Selection by elastic constant C13 from elemental crystals

For 12 elemental crystals I look for an elastic constant C13 of 74.48 GPa, allowing 4.00 GPa. The elastic constant C13 is calculated in SevenNet 0.13.0 with SevenNet-l3i5, one candidate after another.

Earlier calculations give the following values of volume per atom for the candidates.

```json
[
  {"candidate": "Al", "structure": "hcp", "volume per atom (Å³)": 16.5},
  {"candidate": "Ca", "structure": "I4/mmm", "volume per atom (Å³)": 41.8},
  {"candidate": "Te", "structure": "P3_121", "volume per atom (Å³)": 35.4},
  {"candidate": "Pd", "structure": "hcp", "volume per atom (Å³)": 15.5},
  {"candidate": "Au", "structure": "I4/mmm", "volume per atom (Å³)": 18.5},
  {"candidate": "Tc", "structure": "hcp", "volume per atom (Å³)": 14.6},
  {"candidate": "Y", "structure": "hcp", "volume per atom (Å³)": 32.9},
  {"candidate": "Na", "structure": "I4/mmm", "volume per atom (Å³)": 36.7},
  {"candidate": "Sn", "structure": "I4/mmm", "volume per atom (Å³)": 28.1},
  {"candidate": "Ti", "structure": "hcp", "volume per atom (Å³)": 17.4},
  {"candidate": "Sc", "structure": "hcp", "volume per atom (Å³)": 24.7},
  {"candidate": "Cu", "structure": "P6_3/mmc", "volume per atom (Å³)": 11.8}
]
```

In earlier results for elemental crystals, crystals with a larger volume per atom mostly had a lower elastic constant C13. I rely on this when picking the next candidate.

Beginning with Y, I get 32.88 GPa. The value falls short of the target. Next comes Sc, with a smaller volume per atom of 24.7 Å³, and it gives 40.14 GPa. Since the result lies below the target, I choose a candidate with a smaller volume per atom. It is Au (18.5 Å³), and the result is 121.67 GPa. The search ends without a match. From the results so far and the rule that guided the search, the wanted crystal should have a volume per atom between 18.5 Å³ and 24.7 Å³, but none of the untried candidates falls in that range. The closest result was that of Sc, at 40.14 GPa.